### Finding the biaxial strain in the (0001) plane that sets the minimum optical phonon frequency of SiC (wurtzite)

Target: a minimum optical phonon frequency of 306.54 cm⁻¹ for SiC (wurtzite), within 0.40 cm⁻¹. Setting: biaxial strain in the (0001) plane. Method: EDIP in LAMMPS. Calculations are available only at -0.75, 0, +0.75 and +1.5 %.

The search begins at +0.75 %, with a result of 301.46 cm⁻¹.

This is too low. One run does not show which way to go. A second run at +1.5 % gives 297.79 cm⁻¹.

Drawing a straight line through the last two results points to about -0.29 %. At the nearest setting, 0 %, the result is 304.34 cm⁻¹.

A straight line through the last two runs reaches the target at about -0.50 %. The nearest available setting is -0.75 %. It gives 306.48 cm⁻¹.

The tolerance is met, and the search ends here.